Crystals that contain vanadium screened for a target Debye temperature

Out of 13 crystals that contain vanadium, one with a Debye temperature of 370.1 K is wanted, within 20.0 K. The Debye temperature of each candidate is calculated separately, with MACE-MPA-0 in MACE 0.3.16.

The table below lists the mean nearest-neighbour distance of every candidate, taken from earlier calculations.

```json
[
  {"candidate": "NaV2S4 (P2/m)", "mean nearest-neighbour distance (Å)": 2.443},
  {"candidate": "NbV4N5 (R-3m)", "mean nearest-neighbour distance (Å)": 2.053},
  {"candidate": "TaVBe2B2 (P-6m2)", "mean nearest-neighbour distance (Å)": 2.039},
  {"candidate": "ZrTiV2N4 (P2/m)", "mean nearest-neighbour distance (Å)": 2.096},
  {"candidate": "VTl3SeS3 (R3m)", "mean nearest-neighbour distance (Å)": 2.524},
  {"candidate": "NbVCN (Pmm2)", "mean nearest-neighbour distance (Å)": 2.155},
  {"candidate": "VCoGe (P6_3/mmc)", "mean nearest-neighbour distance (Å)": 2.429},
  {"candidate": "ZrTiVN3 (Imm2)", "mean nearest-neighbour distance (Å)": 2.119},
  {"candidate": "Li2VBiO6 (P4/m)", "mean nearest-neighbour distance (Å)": 2.024},
  {"candidate": "Nb2V2MoC5 (R-3m)", "mean nearest-neighbour distance (Å)": 2.154},
  {"candidate": "V2Ga2CoRe3 (R3m)", "mean nearest-neighbour distance (Å)": 2.549},
  {"candidate": "V2Si3C5 (P3m1)", "mean nearest-neighbour distance (Å)": 1.912},
  {"candidate": "V2ZnSe4 (spinel)", "mean nearest-neighbour distance (Å)": 2.489}
]
```

The selection is guided by a trend seen in earlier results for crystals that contain vanadium: a larger mean nearest-neighbour distance mostly comes with a lower Debye temperature.

The search begins with Nb2V2MoC5. Its Debye temperature is 732.6 K.

That is too high. A candidate with a larger mean nearest-neighbour distance is needed, so VTl3SeS3 (2.524 Å) comes next and gives 140.2 K.

From the last two results, a straight line reaches the target at a mean nearest-neighbour distance of roughly 2.380 Å. The remaining candidate closest to this is VCoGe, at 2.429 Å, and it gives 377.2 K.

This is the crystal the search was looking for.